# The hunt for a set mean nearest-neighbour distance among crystals that contain sulfur

Calculations with PBE in GPAW are made one candidate at a time, to find which of 13 crystals that contain sulfur has a mean nearest-neighbour distance of 2.50 Å, within 0.02 Å. The table below lists the mean atomic mass of each candidate, known beforehand.

```
candidate    structure  mean atomic mass (u)
Rb2K2SeS4         Cmm2                 50.70
AlGaCu2S4          I-4                 44.00
K2SnAs2S6          P-3                 49.01
KBiS2             R-3m                 78.05
Na2GeS3         Cmc2_1                 35.80
Ba3Sr3Pb2S2      P-4m2                115.34
AlTlSeS         P4/mmm                 85.60
LaS          rock salt                 85.48
Ge6Te3Se2S          C2                 84.05
HgPb2S3           Immm                118.53
Rb3NaLi4S4       P-43m                 36.28
CdS          rock salt                 72.23
Cd2SeS            C2/m                 83.96
```

Earlier results for crystals that contain sulfur show that those with a higher mean atomic mass mostly have a larger mean nearest-neighbour distance as well, which helps guide the choice.

Starting with LaS, the calculation gives 2.94 Å.

Too high, then. Next is Na2GeS3, whose mean atomic mass of 35.80 u is lower, and it yields 2.42 Å.

Going by a straight line through the last two results, the target should sit at a mean atomic mass of about 43.44 u. Next comes AlGaCu2S4 (44.00 u), giving 2.30 Å.

Here AlGaCu2S4 goes the wrong way, which shows that mean atomic mass is not the whole story. The search continues. Since the value is below the target, CdS follows, its mean atomic mass of 72.23 u being higher. It returns 2.74 Å.

A linear estimate aims at a mean atomic mass of about 56.83 u, and Rb2K2SeS4, at 50.70 u, is the nearest candidate remaining. It gives 2.80 Å.

Against expectation, Rb2K2SeS4 lands further from the target. Clearly mean atomic mass alone does not decide the outcome, and the search continues. Since the value is above the target, K2SnAs2S6 follows, its mean atomic mass of 49.01 u being lower. It returns 2.49 Å.

The search stops at K2SnAs2S6, whose value of 2.49 Å meets the target.